Goal: an electron affinity of 4.319 eV for InAs (zinc blende), within 0.040 eV, by adjusting the thickness of a film with (110) faces. All runs use PBEsol in VASP 6.6.1. Only the following settings can be used for a run: 4.3, 8.6, 12.9 and 17.2 Å.

Starting at 8.6 Å, I get 4.084 eV. This is too low. To learn which way to move, I run a second point at 4.3 Å, which gives 3.602 eV. Since the result moved away from the target, I go the other way, to 12.9 Å, and get 4.320 eV. That is within the tolerance, so the search stops here.